Calculations with LDA in SIESTA locate the pressure that brings the lattice parameter c of Sr2NbWO6 (P4/m) to 3.945 Å, within 0.002 Å. The computed data cover only the settings 0, 4, 8 and 12 GPa.

Initially, at 12 GPa, the value is 3.917 Å. It is known that pressure usually shortens the lattice parameters. As the value obtained so far is too low, 8 GPa is chosen next and yields 3.930 Å. By a straight line through the two latest runs, the target lies at about 3.4 GPa, so 4 GPa is next, giving 3.945 Å. This meets the target within the tolerance and concludes the search.

The following table lists all runs in chronological order.

```
pressure (GPa),c (Å)
12,3.917
8,3.930
4,3.945
```